Which of 12 crystals that contain iron reaches a density of 7.641 g/cm³, within 0.200 g/cm³? To answer this, I computed the density of one candidate at a time with LDA in VASP. The candidates and their known mean atomic masses are shown in the table below.

| candidate | mean atomic mass (u) |
|---|---|
| Fe2Ni4SiGe (P4/mmm) | 56 |
| FeSi2 (P4/mmm) | 37 |
| MnFe2NiB4 (Pm) | 34 |
| Fe2Ni (I4/mmm) | 57 |
| La2ScFeO6 (P4/mmm) | 47 |
| FeRuSe4 (P2/m) | 79 |
| Fe3Ni3Pt2 (P4mm) | 92 |
| RbFeMo2O8 (P-3m1) | 38 |
| FeSb2 (Pnnm) | 100 |
| Sc2HfFe (P4/mmm) | 81 |
| Cs2NaFeF6 (Fm-3m) | 46 |
| Cs2TlFeF6 (Fm-3m) | 64 |

I chose candidates using a trend seen in earlier results for crystals that contain iron: those with a higher mean atomic mass mostly also have a higher density.

The first candidate was RbFeMo2O8, for which I obtained a density of 4.130 g/cm³. The value falls short of the target. I therefore chose a candidate with a higher mean atomic mass, namely Cs2TlFeF6 (64 u), and obtained 5.888 g/cm³. A straight line through the last two results puts the target at a mean atomic mass of about 90 u. Of the remaining candidates, Fe3Ni3Pt2 comes closest, at 92 u, and it gave 13.080 g/cm³. This is too high, so I turned to a crystal with a lower mean atomic mass: FeRuSe4, whose mean atomic mass is 79 u. It gave 7.839 g/cm³. The crystal thus meets the criterion, and the search was complete after four runs.